We seek the biaxial strain in the (001) plane at which the volume per atom of Si (diamond) comes to 20.221 Å³, within 0.030 Å³. Each run is a calculation with PET-OMat-S in UPET. The settings open to calculation are -2.4, -1.6, -0.8 and 0 %.

The first run, at 0 %, gives 20.422 Å³. The value so far is too high. It is known that stretching a crystal usually gives it more volume. The next setting is therefore -0.8 %, on the side this points to. It gives 20.210 Å³. With this result the target is met within the tolerance. In total the search took two runs.